### Change in volume per atom of W2MoO9 (P4/mmm) as a function of pressure

The aim was to find the pressure at which the change in volume per atom of W2MoO9 (P4/mmm) reached -2.97 %, within 0.10 %. This was answered with PET-OMAD-S calculations in UPET. The set of settings was fixed in advance at 2.5, 5, 7.5 and 10 GPa, so runs could be made at these values only.

The run at 5 GPa came first and gave -2.07 %. The result exceeded the target, but a single run gave no direction. A second run at 7.5 GPa gave -3.03 %. That met the target of -2.97 % within the tolerance, so the search stopped.